Among 12 crystals that contain lanthanum, which one has a formation energy of -3.342 eV/atom, within 0.100 eV/atom? Calculations with MACE-MPA-0 in MACE check one candidate at a time.

The mean nearest-neighbour distance of every candidate is known from earlier calculations. Here they are.

| candidate | structure | mean nearest-neighbour distance (Å) |
|---|---|---|
| La2TiZnO6 | Fm-3m | 2.12 |
| LaY3Al4O12 | Im-3m | 2.02 |
| CsLaHf2O6 | P4/mmm | 2.24 |
| LaYTi2O6 | P4/mmm | 2.12 |
| LaYSb2Te2 | P4mm | 3.17 |
| LaYScBiO6 | Pm | 2.16 |
| La2ZrZnO6 | Fm-3m | 2.20 |
| LaNi2As2 | P4/nmm | 2.57 |
| La2AlPt4Si2Ge | P2_1/m | 2.65 |
| LaZn3Si2 | P6/mmm | 2.69 |
| Ba3LaPb2 | Immm | 3.55 |
| La2ScAlO6 | I4/m | 2.05 |

The rule for crystals that contain lanthanum is simple. A larger mean nearest-neighbour distance mostly comes with a higher formation energy. So mean nearest-neighbour distance guides the search.

LaZn3Si2 is calculated first. Its formation energy is -0.208 eV/atom. The value is too high. A smaller mean nearest-neighbour distance should help, so we try LaY3Al4O12 (2.02 Å). It gives -3.368 eV/atom. This is the crystal we were looking for.